Search among crystals that contain magnesium for a given effective electron mass

Which of 11 crystals that contain magnesium has an effective electron mass within 0.02 mₑ of 0.22 mₑ? Candidates are calculated one by one with PBE+D3(BJ) in SIESTA. The following values of the minimum direct gap come from earlier calculations on the candidates.

```json
[
  {"candidate": "Mg2SiH2O5", "structure": "Imm2", "minimum direct gap (eV)": 4.615},
  {"candidate": "Mg2ZnO3", "structure": "P-3m1", "minimum direct gap (eV)": 3.233},
  {"candidate": "Mg4CdS5", "structure": "R3m", "minimum direct gap (eV)": 2.436},
  {"candidate": "MgZn3O4", "structure": "Amm2", "minimum direct gap (eV)": 1.475},
  {"candidate": "Ca2MgF6", "structure": "Immm", "minimum direct gap (eV)": 6.772},
  {"candidate": "MgZnGe2O6", "structure": "R3", "minimum direct gap (eV)": 2.750},
  {"candidate": "MgCdTe2", "structure": "P3m1", "minimum direct gap (eV)": 1.476},
  {"candidate": "MgZn6O7", "structure": "Imm2", "minimum direct gap (eV)": 1.103},
  {"candidate": "Rb2Mg2BiSb", "structure": "P4mm", "minimum direct gap (eV)": 0.877},
  {"candidate": "Mg3Ag2S4", "structure": "P-43m", "minimum direct gap (eV)": 1.323},
  {"candidate": "CaMg3H8", "structure": "Immm", "minimum direct gap (eV)": 3.372}
]
```

Among crystals that contain magnesium, a larger minimum direct gap has mostly gone with a larger effective electron mass in earlier results. The choice of candidates follows this trend. The first candidate is Mg3Ag2S4, with an effective electron mass of 0.15 mₑ. The result is too low, so the next candidate has a larger minimum direct gap: Mg4CdS5, at 2.436 eV. It gives 0.24 mₑ. This crystal meets the target, which ends the search.